The task is to find the thickness of a film with (100) faces at which FeCo8 (I4/mmm) has a net spin moment per atom of 1.94 μB, to within 0.01 μB. I use r2SCAN in VASP for the runs. I took the structures from an earlier relaxation with PBEsol. Only the following settings can be used for a run: 3.7, 7.4, 11.1 and 14.8 Å.

My first run is at 14.8 Å and gives 1.90 μB. Because the first run, at the end of the range, gave a value that was too low, I could only move in one direction. I chose 11.1 Å and obtained 1.92 μB.

Moving the same way again, I run at 7.4 Å, since the last step did not go far enough. The result is 1.94 μB. The search is complete after three runs, as the result falls within the tolerance.

The following table gives the complete sequence of runs, in the order I ran them.

\begin{tabular}{lr}
\hline
thickness (Å) & net moment per atom (μB) \\
\hline
14.8 & 1.90 \\
11.1 & 1.92 \\
7.4 & 1.94 \\
\hline
\end{tabular}